The elastic constant C12 of crystals of space group P4/nmm: looking for a target value

The question in this section is which of 9 crystals of space group P4/nmm has an elastic constant C12 of 109.24 GPa, to within 5.00 GPa. The elastic constant C12 was calculated one candidate at a time with HSE06 in the unnamed code.

The following table shows the mean nearest-neighbour distance of each candidate, which was obtained in earlier calculations.

```
candidate  mean nearest-neighbour distance (Å)
ZrCoGe2                                 2.5357
ZrNiGe2                                 2.5650
TaCrN                                   2.1036
ScHfSn                                  3.0072
ZrTiCu                                  2.7244
TaNbN                                   2.2241
ZrTiAg                                  2.8508
ScHfAl                                  2.9488
TaPd                                    2.6864
```

For crystals of space group P4/nmm, earlier results suggest that a larger mean nearest-neighbour distance usually goes with a lower elastic constant C12. This trend helped to decide which candidate to try next.

The first candidate is TaCrN, and its elastic constant C12 comes out as 264.34 GPa. The value is above the target, so the next candidate has a larger mean nearest-neighbour distance. This is ZrTiAg (2.8508 Å), which gives 109.63 GPa. The result is within the tolerance of the target, which means this is the crystal being looked for. The search took two runs.